To find the biaxial strain in the (001) plane that brings the minimum direct gap of YSc3Al2N6 (C2) to 1.303 eV (within 0.006 eV), a series of PBEsol calculations was run in VASP. Relaxation of the crystal structures had been carried out with PBE beforehand. Runs are available only at -2, -1, 0, +1 and +2 %.

The first run, at -2 %, gives 1.217 eV. The first run used the setting at one end of the range, and its value came out too low. Only settings on one side remain, so 0 % is next. It gives 1.304 eV. This lies within tolerance of the target of 1.303 eV, and the search ends after two runs.